The share of Ti replaced by Zr at which Hf4Ti3IrSi8 (Pm) has a formation energy of −0.729 eV/atom (tolerance 0.003 eV/atom) is determined from a series of PET-OMat-S calculations with UPET. Calculations are available only at 0, 33.3, 66.7 and 100 %.

The first run, at 33.3 %, gives −0.715 eV/atom. Too high, and with a single point the direction is undetermined. A second run at 66.7 % yields −0.728 eV/atom. The deviation from the target −0.729 eV/atom is within the tolerance, so the search stops here.